## Which of the crystals of space group P-4m2 reaches a target mean nearest-neighbour distance

The question is which of 10 crystals of space group P-4m2 has a mean nearest-neighbour distance of 2.766 Å, to within 0.020 Å. We answer it with PET-OMAD-S calculations in UPET 0.3.1, one candidate at a time.

For every candidate, the mean atomic mass is already known and appears in the following table.

```json
[
  {"candidate": "In4Sb3As", "mean atomic mass (u)": 112.44},
  {"candidate": "Cu2ICl", "mean atomic mass (u)": 72.36},
  {"candidate": "ZrTiO4", "mean atomic mass (u)": 33.85},
  {"candidate": "Zn3HgS4", "mean atomic mass (u)": 65.62},
  {"candidate": "Ga4AsP3", "mean atomic mass (u)": 55.84},
  {"candidate": "AlGa2InP4", "mean atomic mass (u)": 50.64},
  {"candidate": "Li2Mg2BiAs", "mean atomic mass (u)": 57.73},
  {"candidate": "SiGe7", "mean atomic mass (u)": 67.06},
  {"candidate": "GaInSb2", "mean atomic mass (u)": 107.02},
  {"candidate": "MgHgTe2", "mean atomic mass (u)": 120.02}
]
```

Among crystals of space group P-4m2, a higher mean atomic mass mostly goes with a larger mean nearest-neighbour distance in earlier results. We use this trend to choose the next candidate.

The search begins with Ga4AsP3, which yields 2.370 Å. To bring the value up, we select GaInSb2, whose mean atomic mass of 107.02 u is higher, and obtain 2.705 Å. The straight line through the last two results meets the target at a mean atomic mass of about 116.34 u, so MgHgTe2, with 120.02 u, comes next. It gives 2.795 Å. A linear estimate from the last two points suggests a mean atomic mass near 115.83 u. The closest remaining candidate is In4Sb3As, at 112.44 u, giving 2.762 Å. This crystal is the one sought, and the search ends.